A wanted band gap sought among crystals that contain gallium

Among 10 crystals that contain gallium, one with a band gap of 0.48 eV, within 0.06 eV, is sought. The band gap is calculated for one candidate after another with RPBE in SIESTA. Prior to these calculations, the structures had been relaxed with PBE. For every candidate, the mean atomic mass is already available, as listed below.

| candidate | mean atomic mass (u) |
|---|---|
| LiGaSeS (P3m1) | 47 |
| GaInN2 (Pmn2_1) | 53 |
| NaGaSeS (P3m1) | 51 |
| Al2Ga4As3P3 (P3m1) | 54 |
| GaCuSe2 (I-42d) | 73 |
| Zr3Ga2 (P4/mbm) | 83 |
| YGaPdO4 (I4mm) | 47 |
| Al3GaIn2N6 (P31m) | 39 |
| YSc3Ga2N6 (Pmm2) | 37 |
| Al3GaO6 (R3) | 25 |

For crystals that contain gallium, a higher mean atomic mass has mostly been found together with a smaller band gap. The next candidate is chosen on this basis.

For Al3GaIn2N6, taken first, the band gap is found to be 1.57 eV.

The result exceeds the target, and a candidate with a higher mean atomic mass is therefore chosen, namely GaInN2 (53 u). It yields 0.47 eV.

The crystal sought is thus found after two runs.